We want to find the share of S replaced by O at which NaCu4S4 (P-3m1) has a lattice parameter c of 12.214 Å, give or take 0.060 Å. To do so, we run calculations with PBE in VASP 6.6.1. Only the following settings can be computed: 0, 25, 50 and 75 %.

The search opens at 75 %, with a result of 11.125 Å.

The first run already used a setting at one end of the available range, and its result came out too low. That leaves only settings on one side to try, so the next run uses 50 %. It gives 11.316 Å.

Continuing in the same direction, to 25 %, gives 11.732 Å, since the previous step had not gone far enough.

The direction was right and the step too small. At 0 %, further along, the result is 12.233 Å.

That result lies within the tolerance, and the search ends here, after four runs.